The question is at which pressure the minimum direct gap of Ca3H2I4 (I4/mmm) reaches 2.17 eV, within 0.04 eV. I answered it with PBEsol calculations in FLEUR. Before these calculations, the structures had been relaxed with a different method, r2SCAN. The settings available are 0, 1.5, 3 and 6 GPa. No other values can be run.

Starting at 0 GPa, the run gives 2.63 eV.
Too high on the first try, and that try was already at one end of the range. So the remaining candidates all lie on one side, and the next run uses 1.5 GPa, giving 2.38 eV.
Drawing a straight line through the last two points puts the target near 2.8 GPa. The closest setting I can use is 3 GPa, and it gives 2.18 eV.
The result is within the tolerance around the target, which ends the search after three runs.